Aim of this series: pick out, from 15 crystals that contain nickel, a crystal with a mean nearest-neighbour distance of 2.5636 Å within 0.0300 Å, calculating one candidate at a time with LDA in CP2K 2026.2. Candidates, with their mean atomic mass already known:

```
candidate,structure,mean atomic mass (u)
ZrTi3Ni4Ge4,P-43m,63.3
Ni3Sn2Sb2,C2/m,93.9
CoNi2Si6,Immm,38.3
ZnNi2O4,spinel,35.3
KIn9Ni2,P6/mmm,99.2
Y2MgNiAg,Cmmm,73.7
Co3Ni3Sn4TeS3,Cm,75.1
AlNi,CsCl type,42.8
Co2Ni2AsP3,Pmm2,50.4
Al3Ni5,Cmmm,46.8
Zn3GaNi3Sb,Amm2,70.5
MgNi3C,Pm-3m,42.5
Fe5Co2Ni3,P2/m,57.3
NiCuSb2,P-3m1,91.4
Ni2TeS,R3m,69.3
```

The next candidate was chosen using earlier results for crystals that contain nickel, in which a higher mean atomic mass mostly came with a larger mean nearest-neighbour distance.

1. A first calculation on CoNi2Si6 gave a mean nearest-neighbour distance of 2.2822 Å.
2. Since the value was too low, the next candidate needed a higher mean atomic mass. ZrTi3Ni4Ge4, at 63.3 u, was run and gave 2.4041 Å.
3. Fitting a straight line to the last two results pointed to a mean atomic mass of about 96.0 u. Next was Ni3Sn2Sb2, with 93.9 u, the nearest available. Result: 2.5521 Å.

Its result lay within the tolerance, so this was the crystal looked for. The search ended after three runs.